The task is to find the pressure at which AlCdSbS4 (I-4) has a lattice parameter a of 5.42 Å, within 0.01 Å. The calculations are carried out with PBEsol in GPAW 26.7.0. Calculations are possible at 0, 1.5, 3, 4.5 and 6 GPa, but not at any setting in between.

The first run, at 0 GPa, gives 5.47 Å. At this stage the value is too high. We know that pressure usually shortens the lattice parameters, so we move to 1.5 GPa and obtain 5.42 Å. As this falls within the tolerance, we stop the search, having made two runs in total.